The biaxial strain in the (001) plane is adjusted until the density of In4SbP3 (P-43m) lies within 0.01 g/cm³ of 4.93 g/cm³. Each run uses PET-OMAD-S as implemented in UPET. Each calculation must use one of the settings 0, +1.5, +3 and +4.5 %. Settings outside this list are not available.

The initial setting is 0 %. It gives 5.09 g/cm³. The value obtained so far was too high. It is known that stretching a crystal usually lowers its density. The next run therefore used +1.5 %, on the side this points to. It gave 5.02 g/cm³. Drawing a straight line through the last two points places the target near +3.4 %. At +3 %, the nearest setting, the result is 4.97 g/cm³. Following a straight line through the two latest results, the target should lie near +4.2 %. The run is made at +4.5 % and yields 4.93 g/cm³. The target was 4.93 g/cm³, and this result lies within the tolerance. The search therefore ends.